**Transverse strain of CdAg (CsCl type) as a function of strain along [111] under uniaxial stress**

This search seeks the strain along [111] under uniaxial stress at which the transverse strain of CdAg (CsCl type) equals 0.48 % within 0.06 %, computed with r2SCAN in VASP. The accessible settings are restricted to -2.4, -1.2, +1.2 and +2.4 %.

Starting at +1.2 % gives −0.37 %. With the value too low, the next step follows from physics: a crystal that is stretched in one direction usually shrinks across it. Hence −2.4 %, giving 0.68 %.

From a straight line through the last two points, the target lies near −1.7 %. The run at −1.2 %, closest to it, yields 0.36 %. No available setting reaches the target of 0.48 % within tolerance. The results for the neighbours −2.4 % and −1.2 % lie on either side, with −1.2 % closest at 0.36 %. A straight line between them meets the target at about −1.6 %.